# PtSi (Pnma): the volume per atom as a function of the biaxial strain in the (001) plane

At which biaxial strain in the (001) plane does the volume per atom of PtSi (Pnma) reach 15.58 Å³, within 0.03 Å³? Calculations with PBE in VASP 6.6.1 are used to find out. Only the settings -1.2, 0, +1.2 and +2.4 % can be computed.

Starting at 0 %, the calculation returns 15.37 Å³.

The value so far is too low. Since stretching a crystal usually gives it more volume, the next setting is +1.2 %. It gives 15.57 Å³. This is within the tolerance, and the search ends.